Our question concerns AlSb (zinc blende): what biaxial strain in the (110) plane brings its volume per atom to 28.95 Å³, give or take 0.09 Å³? To find out, we run PET-MAD-S 1.6 calculations in UPET. Keep in mind that runs are available only at -1.5, 0, +1.5 and +3 %, so the answer has to be one of these values.

We begin with a run at 0 %, which gives 29.55 Å³.

Since the value is too high and stretching a crystal usually gives it more volume, there is no need to test settings on the other side. The next run, at -1.5 %, produces 28.97 Å³.

This lies within the tolerance of the target, so the search ends here.